This search fixes the pressure for which MoB2 (P6/mmm) reaches a volume per atom of 8.54 Å³, give or take 0.03 Å³. Calculations: PBE, Quantum ESPRESSO. We can run the calculations only at 0, 5, 10, 15 and 20 GPa.

The run at 5 GPa gives 8.65 Å³.

So far the value is too high, and pressure lowers the volume per atom. This points to 15 GPa as the next setting. It gives 8.40 Å³.

The linear estimate from the last two runs points to 9.4 GPa. We run at 10 GPa, the closest setting we have, and get 8.52 Å³.

This is within the tolerance, so the search stops here.

Here are the runs from this entry, in the order they ran.

```
pressure (GPa)	volume per atom (Å³)
5	8.65
15	8.40
10	8.52
```